Among 14 crystals that contain antimony, a crystal with a minimum direct gap of 1.20 eV, within 0.04 eV, is sought. Candidates are calculated one after the other with PBE0 in VASP 6.6.1. Before the values were calculated, the structures were relaxed with r2SCAN. For all candidates, the mean atomic mass is known in advance. The values are given in the following table.

```
candidate              mean atomic mass (u)
In3SbP2 (I-4m2)                          88
Y4Sb2Te3 (P-43m)                        109
GaB2SbP2 (P3m1)                          46
Ga3Sb2As (Imm2)                          88
GaSbTeS2 (Imm2)                          77
GaIn2Sb2P (I-4m2)                        96
Ga6Sb5As (Cm)                            92
LaAg2SbSe2O2 (P4mm)                      83
MgSiSbAs (I2_12_12_1)                    62
Na4HgSb2 (R-3m)                          77
Ga4SbP3 (Amm2)                           62
In5SbP4 (I-4m2)                          82
AgSbS2 (C2/c)                            73
AlIn5SbAs5 (Pm)                          91
```

In choosing candidates, use is made of earlier results for crystals that contain antimony, in which a smaller minimum direct gap was mostly found where the mean atomic mass was higher.

1. A first calculation was made for Ga4SbP3, giving 1.59 eV.
2. The last result lies above the target, which points to a crystal with a higher mean atomic mass. AgSbS2, at 73 u, produces 2.97 eV.
3. Contrary to the rule of thumb, AgSbS2 gave a value further from the target, which shows that the mean atomic mass does not decide the matter alone. The search was then continued. Since the result was too high, Y4Sb2Te3 was chosen next for its higher mean atomic mass of 109 u. A value of 1.14 eV was obtained.
4. The value is too low. The search moves to a lower mean atomic mass. For GaIn2Sb2P, with 96 u, the result is 1.01 eV.
5. The result for GaIn2Sb2P moved away from the target, against the rule of thumb, so the mean atomic mass is evidently not all that counts. The search was continued. Since the result was too low, AlIn5SbAs5 was chosen next for its lower mean atomic mass of 91 u. A value of 1.19 eV was obtained.

This is the crystal that was looked for, and no further candidates are examined. In total, five runs were required.